### The thickness of a film with (001) faces at which SiO2 (P4_12_12) attains a given band gap

Calculations with PBE in VASP serve to find the thickness of a film with (001) faces at which the band gap of SiO2 (P4_12_12) equals 3.59 eV within 0.02 eV. No settings other than 5.3, 7.1, 8.9 and 10.7 Å were accessible to the calculations.

The initial run at 5.3 Å yields 3.26 eV.

The first run, at the extreme end of the available settings, gives a value below the target, so only the settings on one side remain. The next is 8.9 Å, which gives 3.52 eV.

The last step went the right way but not far enough, so the next run is at 10.7 Å. It gives 3.59 eV.

This is close enough to the target, and three runs suffice.